Among 12 crystals that contain molybdenum, I want one whose formation energy is -0.431 eV/atom, within 0.090 eV/atom. I run LAK in VASP, one candidate after another.

I start from the mean nearest-neighbour distances calculated earlier for each candidate.

| candidate | mean nearest-neighbour distance (Å) |
|---|---|
| TaMoCN (R3m) | 2.150 |
| VMo (CsCl type) | 2.687 |
| MoC (WC type) | 2.211 |
| CrMo3 (Fm-3m) | 2.706 |
| Ba2WMoO6 (Fm-3m) | 2.186 |
| Li5MoAs2N (P4/mmm) | 2.239 |
| Ta2NbMo3 (P4/mmm) | 2.829 |
| ZrMo2 (cubic Laves) | 2.882 |
| Ga2Mo3 (P4/mbm) | 2.556 |
| WMoO6 (R-3m) | 1.908 |
| TiW2MoSi5 (Cm) | 2.611 |
| MoB2 (I4_1/amd) | 1.990 |

Among crystals that contain molybdenum, a larger mean nearest-neighbour distance has mostly gone with a higher formation energy in earlier results. This guides my choice. Ba2WMoO6 comes first. It gives -2.735 eV/atom. Too low a result was obtained, and the next candidate, ZrMo2, was picked for its larger mean nearest-neighbour distance of 2.882 Å. Its result is -0.128 eV/atom. Linear estimate: the target lies near a mean nearest-neighbour distance of 2.801 Å. The closest remaining candidate is Ta2NbMo3 (2.829 Å), which gives -0.158 eV/atom. The result is above the target, so the next pick has a smaller mean nearest-neighbour distance. That is VMo, with 2.687 Å, and it gives -0.110 eV/atom. Against expectation, VMo ends up further from the target. Other things besides the mean nearest-neighbour distance matter. I carry on. As the value is too high, a candidate with a smaller mean nearest-neighbour distance is selected, namely Ga2Mo3, with 2.556 Å. Its result is 0.024 eV/atom. Ga2Mo3 went the wrong way, contrary to the rule of thumb. The mean nearest-neighbour distance does not decide everything. The search goes on. A smaller mean nearest-neighbour distance should lower the result. Candidate Li5MoAs2N (2.239 Å) gives -0.486 eV/atom. That is the crystal sought. I needed six runs to find it.